Question: for which biaxial strain in the (100) plane is the band gap of GeO2 (rutile) equal to 2.23 eV, within 0.03 eV? I settle it with calculations at the r2SCAN level in VASP 6.6.1. For the calculations, I am limited to -1, 0, +1 and +2 %.

I start at 0 %, which gives 2.40 eV. Too high. I need a second run to see which way to move, and at −1 % I obtain 2.60 eV. From the last two points, a straight line gives roughly +0.8 %. The closest setting I can use is +1 %, and it gives 2.23 eV. That is close enough to the target of 2.23 eV, and I stop.